Control of change in volume per atom in ZrTi2Pb3O9 (Cmmm) by pressure

This section searches for the pressure that gives ZrTi2Pb3O9 (Cmmm) a change in volume per atom of −2.264 %, with a tolerance of 0.200 %. All runs use PBEsol, as implemented in the unnamed code. Calculations are available only at 2, 4, 6 and 8 GPa.

The first run, at 8 GPa, gives −4.166 %. With the extreme setting already giving too low a value, only settings in one direction are left to test. Next is 4 GPa, with a result of −2.217 %. With this result inside the tolerance, the search is complete after two runs.